Using PBE+D3(BJ) in SIESTA, we calculate the minimum direct gap of one candidate after another from 9 crystals of space group R-3m until one comes within 0.20 eV of 4.86 eV. Each candidate's formation energy, known from earlier work of this kind, is given in the table that follows.

| candidate | formation energy (eV/atom) |
|---|---|
| CaPbF4 | -3.265 |
| ZnSnN2 | -0.038 |
| MgGeN2 | -0.621 |
| LiAgCl2 | -1.317 |
| ZnBi2Se4 | -0.433 |
| ZnSiN2 | -0.727 |
| LiGaF4 | -2.817 |
| LiInF4 | -2.818 |
| MgZnO2 | -2.202 |

Within crystals of space group R-3m, earlier calculations suggest that a higher formation energy usually comes with a smaller minimum direct gap. That tendency guides which candidate is tried next. Starting with ZnBi2Se4, we obtain a minimum direct gap of 0.23 eV. The result is below the target. We therefore move to a lower formation energy and take CaPbF4 (-3.265 eV/atom), which gives 4.94 eV. Since this agrees with 4.86 eV, the crystal sought has been found, after two runs.